Finding a wanted shear modulus among crystals that contain magnesium

Question: which of 17 crystals that contain magnesium has a shear modulus of 75 GPa, within 2 GPa? The shear modulus is calculated with r2SCAN in the unnamed code, one candidate at a time.

Earlier calculations already provide the volumes per atom of the candidates, shown here:

| candidate | volume per atom (Å³) |
|---|---|
| Li2MgHg (P4/mmm) | 18.59 |
| MgZr4ZnO10 (Amm2) | 13.53 |
| MgSn2P2 (R-3m) | 22.35 |
| MgGaInO4 (R3m) | 11.61 |
| Mg3InC (Pm-3m) | 17.81 |
| Mg2SnO4 (spinel) | 11.25 |
| MgTaVO6 (Amm2) | 15.60 |
| MgHfN2 (P3m1) | 12.42 |
| Mg2SnSe3 (Immm) | 23.10 |
| Mg3Bi2 (P-3m1) | 27.91 |
| MgGaInS4 (R3m) | 21.61 |
| MgSn3C4N8 (R-3m) | 14.71 |
| Mg5ZnSe6 (P4/mmm) | 20.21 |
| Mg3ZnSe4 (P-43m) | 25.39 |
| Mg2TeSe (R3m) | 29.89 |
| MgAg (CsCl type) | 18.05 |
| NaMgSb (P4/nmm) | 27.42 |

Earlier results for crystals that contain magnesium show that a larger volume per atom mostly goes with a lower shear modulus, which guides the choice.

First candidate: Mg2TeSe, with a shear modulus of 16 GPa. To go up, the next choice is MgZr4ZnO10, whose volume per atom of 13.53 Å³ is smaller. It gives 57 GPa. Since the result falls short of the target, the next candidate is chosen with a smaller volume per atom. This is Mg2SnO4, with a volume per atom of 11.25 Å³, and its calculation yields 73 GPa. This is the crystal that was wanted, and the search ends.